Target: a minimum direct gap of 1.44 eV for Mg4TeSe3 (R3m), tolerance 0.01 eV. Variable: biaxial strain in the (0001) plane. Calculations: PBE in the unnamed code. Runs are available only at the following settings: -3, -2, -1 and 0 %.

Run 1 at 0 %: 1.54 eV. First run at an extreme setting: value too high. Remaining settings are all on one side. Next run: -1 %, result 1.49 eV. Drawing a straight line through the last two points puts the target near -2.0 %. The run at -2 %, the closest available setting, gives 1.44 eV. The target of 1.44 eV is met within tolerance, and the search stops here.